Goal: a band gap of 2.67 eV, within 0.20 eV, among 14 crystals of space group P2_1. Candidates are calculated singly with PW91 in VASP. The structures used here come from an earlier relaxation with PBEsol. For all candidates, the mean atomic mass is known in advance:

| candidate | mean atomic mass (u) |
|---|---|
| ZrSiO4 | 30.6 |
| HfTiO4 | 48.4 |
| HfSiO4 | 45.1 |
| CoNiSiGe | 54.6 |
| Pt2TeSeS2 | 110.1 |
| ZnBeHg2 | 118.9 |
| Pd2TeSeS2 | 80.6 |
| AlNO4 | 17.5 |
| ZrTiO4 | 33.8 |
| SiGeN2O | 28.9 |
| CoPdSi2 | 55.4 |
| HfSi2GeO8 | 36.3 |
| NiRuSi2 | 54.0 |
| ZrNbO4 | 41.4 |

Earlier results for crystals of space group P2_1 show that those with a higher mean atomic mass mostly have a smaller band gap. This guides the choice of the next candidate. First comes ZnBeHg2, whose band gap is 0.00 eV. Below the target: the next choice is Pd2TeSeS2, with a lower mean atomic mass of 80.6 u, giving 0.72 eV. This is too low, so the next candidate has a lower mean atomic mass: NiRuSi2, at 54.0 u. It gives 0.00 eV. For NiRuSi2, the result lies further from the target than before. This shows that the mean atomic mass does not determine everything. Since the result is below the target, I picked a crystal with a lower mean atomic mass: AlNO4, at 17.5 u. It gives 5.53 eV. From a straight line through the two latest results, the target lies at a mean atomic mass of roughly 36.4 u. We take HfSi2GeO8, with 36.3 u, and obtain 4.76 eV. The result is too high. With a higher mean atomic mass of 48.4 u, HfTiO4 is next and gives 2.50 eV. That meets the tolerance. The search ends here after six runs.